Sought: a crystal among 12 films with (100) faces whose band gap is 3.936 eV, within 0.200 eV. The band gap is obtained with r2SCAN in the unnamed plane-wave code, for one candidate at a time.

For each candidate, the mean nearest-neighbour distance had already been calculated. These values are collected in the table below.

```
candidate       crystal structure    film  mean nearest-neighbour distance (Å)
ThHfSi2O8(100)              I-4m2  10.3 Å                                 1.73
IrGeP(100)                 Pmn2_1  10.1 Å                                 2.34
LaCuAuGe2(100)              I-4m2   4.3 Å                                 2.60
LaZnPO(100)                P4/nmm  12.0 Å                                 2.35
CsAg3S2(100)                 C2/m  21.9 Å                                 2.66
AlCu(100)                    C2/m   4.0 Å                                 2.42
KNa2AsO4(100)               I-42m  14.3 Å                                 1.96
TeO2(100)                P4_12_12   7.3 Å                                 1.87
FeSe2(100)                   Pnnm  11.8 Å                                 2.32
NbAlO4(100)                  P2_1   9.7 Å                                 1.86
Ag8Au(100)                 I4/mmm  12.9 Å                                 2.85
SrCu2SiS4(100)              I-42m  15.3 Å                                 2.28
```

The choice was guided by earlier results for films with (100) faces, in which the band gap is mostly smaller where the mean nearest-neighbour distance is larger.

The calculation for the first candidate, Ag8Au(100), yields 0.000 eV.

Since the value is too low, a candidate with a smaller mean nearest-neighbour distance is chosen. KNa2AsO4(100) (1.96 Å) gives 3.902 eV.

The target 3.936 eV is thereby met, so this crystal was taken as the one looked for.